## Locating a crystal of a given formation energy among crystals that contain niobium

Which of 10 crystals that contain niobium reaches a formation energy of −0.65 eV/atom within 0.04 eV/atom? We answer this by calculating each candidate in turn with PBEsol in the unnamed plane-wave code. From earlier calculations, the mean nearest-neighbour distance of each candidate is known:

```
candidate  structure  mean nearest-neighbour distance (Å)
NbMo2         I4/mmm                                 2.73
Sr2ScNbO6       C2/c                                 2.11
NbNiGe        P6_3mc                                 2.46
ZrNbMoC2         R3m                                 2.18
HfNbVN3         I4mm                                 2.09
Nb3Al3N8          Pm                                 1.89
TiNb2MoN4       P3m1                                 2.17
Ta2Nb2VN5      P-6m2                                 2.18
Nb2GaC      P6_3/mmc                                 2.33
Nb2GeC      P6_3/mmc                                 2.32
```

Earlier results for crystals that contain niobium show that those with a larger mean nearest-neighbour distance mostly have a higher formation energy. This guides the choice of candidates. Ta2Nb2VN5 comes first and gives −1.31 eV/atom. Since the value lies below the target, we choose a larger mean nearest-neighbour distance and calculate Nb2GaC (2.33 Å), which gives −0.62 eV/atom. The search therefore ends with this crystal after two runs.